**Screening crystals of space group Pmmm by mean nearest-neighbour distance**

This search covers 15 crystals of space group Pmmm. The target is a mean nearest-neighbour distance of 2.609 Å, within 0.030 Å. We run r2SCAN in the unnamed plane-wave code for one candidate at a time. The mean atomic mass of each candidate is already known. It is listed below.

```
candidate,mean atomic mass (u)
NiPtW2,155.4
Al5Ag,40.5
BaSrZrNbO6,50.5
TiGeO4,30.7
NiAgPd4Sn2,103.7
HfCoSi2,73.4
MgAl3B8,16.0
MnInNiRh,82.8
NiCuPdSb,87.6
MnZnNiRh,70.5
NiIr2RuSi8,64.1
AlCuPd2,75.8
IrRuWMo,143.3
SiGe2SnO8,35.0
PtRu3,124.6
```

Among crystals of space group Pmmm, the mean nearest-neighbour distance is mostly larger where the mean atomic mass is higher. This is known from earlier results. We choose candidates with it in mind.

For IrRuWMo, the first candidate, the mean nearest-neighbour distance is 2.744 Å.

The result is too high. Next comes a crystal with a lower mean atomic mass. We take PtRu3 (124.6 u) and get 2.631 Å.

The search ends here, after two runs. This is the crystal we looked for.